The task is to find the thickness of a film with (001) faces that brings the work function of VC (rock salt) to 4.297 eV, within 0.005 eV. Each run is a calculation with PBEsol in VASP 6.6.1. Only the settings 4.1, 10.3, 16.5 and 22.6 Å can be computed. Values between them are not available.

We begin at 4.1 Å. The result is 4.030 eV. The value from the first run is too low. That run used the outermost setting, so nothing lies further in that direction. We therefore turn to 10.3 Å, and obtain 4.300 eV. That value falls within the tolerance, and the search stops here.